For Ga8Te3Se5 (P3m1), which biaxial strain in the (0001) plane brings the band gap to 0.66 eV, within 0.04 eV? We calculate it with GLLB-SC, using GPAW. Structure relaxation was done first, with r2SCAN+D3(BJ), and the values here build on those structures. The settings we can actually compute are 0, +1.5, +3 and +4.5 %, and no others.

The first calculation is at 0 %, and it gives 1.03 eV.

The first run used an end of the available range and gave a value above the target. Only settings on one side remain, so +1.5 % is run next. It gives 0.68 eV.

That is inside the tolerance. No further runs are needed.